Calculations with PBEsol+D3(BJ) in SIESTA 5.4.2 seek the biaxial strain in the (0001) plane at which the minimum direct gap of GaIn3P4 (R3m) equals 0.722 eV, within 0.005 eV. Calculations are available only at -2.4, -1.6, -0.8 and 0 %.

The first run is made at 0 %. The result is 0.645 eV. A result that is too low at an extreme setting leaves settings on one side only. The search therefore continued with -0.8 %. This run gave 0.687 eV. By a linear estimate, the target lies at about -1.47 %. The run is made at -1.6 %, the nearest possible setting. It yields 0.724 eV. This is within the tolerance, and the search ended.